Which of 10 crystals of four elements has a Young's modulus of 100 GPa, within a tolerance of 5 GPa? To answer this, the Young's modulus is computed for each candidate in turn with PET-OMAD-S in UPET 0.3.1.

The mean nearest-neighbour distances of the candidates are known from previous calculations and are given below.

| candidate | structure | mean nearest-neighbour distance (Å) |
|---|---|---|
| Al7GaAs4P4 | Pmm2 | 2.40 |
| CaZrPd2Pb | Cmmm | 2.81 |
| Mg2HgC3N6 | C2/m | 1.49 |
| Al3Ga3As2N4 | Cm | 2.02 |
| Ga3B2Sb2P3 | R3m | 2.24 |
| AlGaInAs3 | Imm2 | 2.49 |
| Mg2TiSnO6 | R3 | 1.97 |
| Al3InSb2As2 | P-4m2 | 2.57 |
| Zn3CdTe2Se2 | Pm | 2.51 |
| HfTiTaN3 | P-3m1 | 2.17 |

Prior results for crystals of four elements suggest that the Young's modulus is mostly lower where the mean nearest-neighbour distance is larger, and the search makes use of this relation. For Al3InSb2As2, the first candidate, the Young's modulus is found to be 73 GPa. The value lies below the target. The next candidate is therefore AlGaInAs3, with a smaller mean nearest-neighbour distance of 2.49 Å, and its calculation yields 78 GPa. According to a straight line through the two most recent results, the target corresponds to a mean nearest-neighbour distance of about 2.14 Å. The candidate closest to this value is HfTiTaN3, with 2.17 Å, and it produces 351 GPa. Because this value is above the target, the next calculation concerns Al7GaAs4P4, whose mean nearest-neighbour distance is larger, at 2.40 Å. It returns 99 GPa. This crystal is therefore the one sought, and the search concludes.